Our goal is a crystal with a defect formation energy of 2.14 eV, within 0.10 eV, among 13 cadmium vacancies. With PBEsol in Quantum ESPRESSO, we calculate one candidate at a time until we find one.

Earlier calculations already give the outward shift of the neighbours for each candidate, as listed in the following table.

<table>
<tr><th>candidate</th><th>crystal structure</th><th>defect</th><th>mean outward shift of neighbours (Å)</th></tr>
<tr><td>CdHg2Te3</td><td>P3m1</td><td>Cd vacancy, cell of 23 atoms</td><td>-0.3</td></tr>
<tr><td>ZnCdSeS</td><td>R3m</td><td>Cd vacancy, cell of 27 atoms</td><td>-0.2</td></tr>
<tr><td>Cd3Se2S</td><td>Cm</td><td>Cd vacancy (site 5 of 6), cell of 23 atoms</td><td>-0.2</td></tr>
<tr><td>ZrCdN2</td><td>R-3m</td><td>Cd vacancy, cell of 27 atoms</td><td>0.1</td></tr>
<tr><td>Cd2HgS3</td><td>P3m1</td><td>Cd vacancy (site 1 of 4), cell of 35 atoms</td><td>-0.1</td></tr>
<tr><td>Cd4Te2SeS</td><td>R3m</td><td>Cd vacancy (next to 1 S and 3 Se), cell of 31 atoms</td><td>-0.1</td></tr>
<tr><td>Cd5HgS6</td><td>P3m1</td><td>Cd vacancy (site 3 of 5), cell of 35 atoms</td><td>-0.1</td></tr>
<tr><td>RbCdF3</td><td>cubic perovskite</td><td>Cd vacancy, cell of 39 atoms</td><td>0.1</td></tr>
<tr><td>Cd5Te4Se</td><td>R3m</td><td>Cd vacancy (site 3 of 5), cell of 29 atoms</td><td>-0.1</td></tr>
<tr><td>Ga2CdO4</td><td>spinel</td><td>Cd vacancy, cell of 27 atoms</td><td>0.0</td></tr>
<tr><td>CdHg3Se4</td><td>P-42m</td><td>Cd vacancy, −0.5% biaxial strain in the (001) plane, cell of 31 atoms</td><td>-0.3</td></tr>
<tr><td>CdSiAs2</td><td>R3m</td><td>Cd vacancy, cell of 27 atoms</td><td>-0.5</td></tr>
<tr><td>ZnCdO2</td><td>P3m1</td><td>Cd vacancy (site 3 of 3), cell of 35 atoms</td><td>0.1</td></tr>
</table>

For cadmium vacancies, earlier results suggest that a larger outward shift of the neighbours mostly goes with a higher defect formation energy. This trend helps us decide which candidate to try next.

1. The first candidate is the Cd vacancy in CdSiAs2, and the calculation gives 0.33 eV.
2. Too low. A crystal with a larger outward shift of the neighbours should bring us closer, so we try the Cd vacancy in CdHg2Te3 with -0.3 Å, which gives 2.10 eV.

The search among the crystals is complete, since this one meets the target of 2.14 eV.